# Which strain along [010] under uniaxial stress gives W2MoO9 (Cmmm) the uniaxial stress we want

The question here is at which strain along [010] under uniaxial stress the uniaxial stress of W2MoO9 (Cmmm) reaches -2.529 GPa, within 0.500 GPa. We answer it with PET-OMat-S calculations in UPET. Only a fixed set of settings is available for runs, namely -1.5, -0.75, +0.75 and +1.5 %.

The first result, at +0.75 %, is 2.386 GPa. So far the result is too high. The physics helps here: more stretching needs more tensile stress. Following that, we go to -1.5 %, which gives -5.111 GPa. The last two runs, joined by a straight line, point to about -0.73 %. So we take -0.75 %, the closest available setting, which gives -2.561 GPa. This falls inside the tolerance, so the search is finished.

Every run from the steps above, in order:

| strain (%) | uniaxial stress (GPa) |
|---|---|
| 0.75 | 2.386 |
| -1.5 | -5.111 |
| -0.75 | -2.561 |